Search among crystals of four elements for a target effective electron mass

The task is to pick out, from 8 crystals of four elements, a crystal whose effective electron mass is 0.16 mₑ within 0.02 mₑ. Candidates are run one after another with PBE+D3 in PySCF. Geometries: taken from a prior relaxation with PBE. Band gap for each candidate, from earlier calculations:

| candidate | structure | band gap (eV) |
|---|---|---|
| Cd3HgSeS3 | Pm | 0.451 |
| K2Si2Pb2O7 | P-3 | 2.942 |
| SrCaSn2O6 | Fm-3m | 0.917 |
| Cd4Te2SeS | Pm | 0.334 |
| Cd3HgSe2S2 | Pm | 0.325 |
| Cs2InAuCl6 | Pmn2_1 | 0.928 |
| Zn4Te2SeS | Pm | 0.369 |
| Bi2Sb2Te3Se3 | Cm | 0.633 |

For crystals of four elements, a larger band gap has mostly gone with a larger effective electron mass in earlier results. This guides the choice here.

1. Run 1: Zn4Te2SeS, with an effective electron mass of 0.09 mₑ.
2. The value is too low, so the next pick has a larger band gap. Bi2Sb2Te3Se3, with 0.633 eV, gives 0.14 mₑ.

This crystal meets the target of 0.16 mₑ. Search ended after two runs.